To find the strain along [010] under uniaxial stress at which AlGaIn8As10 (Cm) has a transverse strain of −0.27 % (within 0.05 %), I ran a series of r2SCAN calculations in VASP. Please keep in mind that only -2, -1, +1 and +2 % can be computed. Intermediate settings are not accessible.

At −2 %, the calculation gives 0.53 %. At this point the result is too high. It is known that a crystal that is stretched in one direction usually shrinks across it, so the search moves to +1 %. This gives −0.27 %. With the result inside the tolerance, the search stops at this point.